This search covered 9 crystals with the rutile structure and sought a minimum direct gap of 4.346 eV, within 0.200 eV. Each candidate was calculated individually with LDA using FLEUR. All calculations used structures previously relaxed with r2SCAN.

The mean atomic mass, already known for every candidate, is listed in the following table.

```
candidate  mean atomic mass (u)
MgF2                      20.77
MgH2                       8.77
SiO2                      20.03
MgCl2                     31.74
CdCl2                     61.10
PbCl2                     92.70
CaF2                      26.02
GeO2                      34.88
CaCl2                     36.99
```

Previous results on crystals with the rutile structure showed the mean atomic mass and the minimum direct gap mostly moving in opposite directions, those with a higher mean atomic mass having a smaller minimum direct gap. This guided the search.

First, 2.103 eV was obtained for CdCl2. The value lay below the target, and the search moved to a lower mean atomic mass. The candidate MgCl2, with a mean atomic mass of 31.74 u, gave 4.320 eV. The search among crystals ended here, as this candidate matched the target within the tolerance.